## Matching a wanted elastic constant C12 across crystals of space group P3m1

Among 13 crystals of space group P3m1, the aim is to find a crystal with an elastic constant C12 of 31.4 GPa, within 3.0 GPa. Each candidate is calculated in turn, using PET-OMAD-S+D3(BJ) in UPET. The table below lists the mean nearest-neighbour distance of each candidate, as known from earlier calculations.

```
candidate   mean nearest-neighbour distance (Å)
AlGa2As2P                                 2.384
Ga2AsP                                    2.358
W2Mo2TeS7                                 2.413
Cd6TeSe3S2                                2.571
Cd4SeS3                                   2.512
Sc2AlGaN4                                 1.961
Al2AsP                                    2.374
Si5SnC6                                   1.890
AlGaIn4As6                                2.520
In2AsP                                    2.546
Si5PbC6                                   1.896
CdZnS2                                    2.351
AlIn2Sb3                                  2.708
```

Since, among crystals of space group P3m1, the elastic constant C12 has mostly been lower where the mean nearest-neighbour distance is larger, the workflow takes this into account when choosing the next candidate.

Beginning with In2AsP, the workflow obtains an elastic constant C12 of 51.0 GPa. This is too high, so the next candidate should have a larger mean nearest-neighbour distance. The choice is AlIn2Sb3, whose mean nearest-neighbour distance is 2.708 Å, and it gives 32.8 GPa. Since the result lies within the tolerance around the target of 31.4 GPa, this crystal is the one sought, and the search is complete.